Finding the share of Al replaced by Cu that gives Al (fcc) the wanted longitudinal speed of sound

At which share of Al replaced by Cu does the longitudinal speed of sound of Al (fcc) reach 6.62 km/s, within 0.08 km/s? I ran PBEsol calculations in VASP to find out. Calculations were possible at 0, 25, 75 and 100 %, and at no other settings.

At 100 % the result is 5.11 km/s. First run: an extreme setting, and the value is too low. There is nothing further out in that direction, so the search moves the other way. 75 % gives 5.43 km/s. Right direction, not far enough yet. Going on to 25 % gives 6.15 km/s.

That moved toward the target but fell short. The next run, at 0 %, gives 6.63 km/s. That is within the tolerance, so the search stops here. If one wanted exactly 6.62 km/s, interpolation points to about 0.5 %.